# Finding the share of Hf replaced by Zr that gives Hf3VN4 (Cmmm) its target volume per atom

Goal: find the share of Hf replaced by Zr at which the volume per atom of Hf3VN4 (Cmmm) reaches 10.81 Å³, within 0.01 Å³. We run PBEsol calculations in the unnamed code. The only settings we can calculate are 0, 33.3, 66.7 and 100 %.

First run at 66.7 %: 11.02 Å³. That is too high, and one run does not show which way to go. A second run at 33.3 % gives 10.86 Å³.

The trend is right but the step too small. We push on to 0 % and obtain 10.81 Å³. This meets the target of 10.81 Å³, so no further runs are needed.